In this part I wanted to find out at which strain along [001] under uniaxial stress the band gap of Al4SbAs2P (Pm) reaches 0.597 eV, within 0.005 eV. To answer this I ran calculations with PBEsol in GPAW 26.7.0. My calculations are limited to the settings 0, +0.8, +1.6 and +2.4 %.

For a starting point I chose 0 %. This gave 0.659 eV. I began with the extreme setting, but the value it gave was too high. All remaining settings lay on one side of it. With +1.6 % I obtained 0.600 eV. The result is within the tolerance, which ended the search after two runs.